Calculations with PBE in GPAW are used to find the biaxial strain in the (001) plane at which the mean nearest-neighbour distance of AlGaIn2As4 (Pm) comes to 2.5486 Å, allowing a deviation of 0.0020 Å. Calculations can be performed only at the following settings: -1, 0, +1 and +2 %.

The first run, at 0 %, gives 2.5366 Å. At this stage the result is too low. It is known that stretching a crystal usually moves its atoms apart, and the search therefore moves to +2 %, where the value is 2.5597 Å. Drawing a straight line through the two most recent results, one expects the target at roughly +1.0 %. At +1 %, the nearest setting to this, the value is 2.5487 Å. The result is thus close enough to the target, and the search is complete after three runs.